The share of In replaced by Al at which the Debye temperature of In8Sb7As (Fmm2) reaches 251 K, within 8 K, was determined from PET-OMAD-S calculations performed with UPET. The available settings are restricted to 25, 50, 87.5 and 100 %.

At 87.5 %, a value of 271 K was obtained. A second run at 100 % was made to determine the direction, since the first value was too high. It yielded 289 K. The last step went in the wrong direction, so 25 %, on the other side, was tried next. It gave 207 K. A linear estimate based on the last two results places the target near 65 %. The closest available setting is 50 %, at which 229 K was obtained. Although the target of 251 K is bracketed by the results for the neighbouring settings 50 % and 87.5 %, both deviate from it by more than the tolerance. The best agreement is found for 87.5 %, with 271 K. By linear interpolation, the target would be reached at roughly 70 %.